Which of 11 films that contain phosphorus has an ionisation energy of 5.007 eV, within 0.020 eV? The ionisation energy is calculated with WC in SIESTA, one candidate at a time. Relaxation of the structures had been done with r2SCAN ahead of these runs. The band gap of each candidate is known from earlier calculations, as listed below.

| candidate | crystal structure | film | band gap (eV) |
|---|---|---|---|
| Al3GaIn2As3P3(010) | Cm | 18.2 Å | 1.09 |
| In3SbAsP(010) | Cm | 8.9 Å | 1.07 |
| Al3AsPN(11-20) | P3m1 | 7.3 Å | 1.32 |
| ZnIn4P4S(11-20) | R3m | 8.2 Å | 1.40 |
| In2AsP(11-20) | R3m | 8.5 Å | 1.18 |
| In5As4P(11-20) | R3m | 6.4 Å | 0.54 |
| Ga5As3P2(100) | Imm2 | 3.9 Å | 1.76 |
| ZnSnAsP(010) | Cc | 12.2 Å | 0.56 |
| In5Sb2AsP2(11-20) | R3m | 8.7 Å | 0.96 |
| In3As2P(100) | Imm2 | 4.3 Å | 1.74 |
| K4HgP2(11-20) | R-3m | 11.2 Å | 0.74 |

Earlier results for films that contain phosphorus show that those with a larger band gap mostly have a higher ionisation energy. This guides the choice.

Starting with K4HgP2(11-20) gives 2.014 eV.

With the value too low, In3As2P(100) is tried next for its larger band gap of 1.74 eV. Result: 5.202 eV.

Since the result exceeds the target, ZnIn4P4S(11-20) follows, with a smaller band gap of 1.40 eV, and yields 5.247 eV.

Contrary to the rule of thumb, ZnIn4P4S(11-20) takes the result away from the target, showing that band gap is not the whole story. Searching continues. Since the result exceeds the target, Al3AsPN(11-20) follows, with a smaller band gap of 1.32 eV, and yields 5.174 eV.

From the last two results, a straight line points to a band gap near 1.14 eV. Running In2AsP(11-20), at 1.18 eV, gives 4.994 eV.

With a result matching 5.007 eV, this crystal is the one looked for. It took five runs.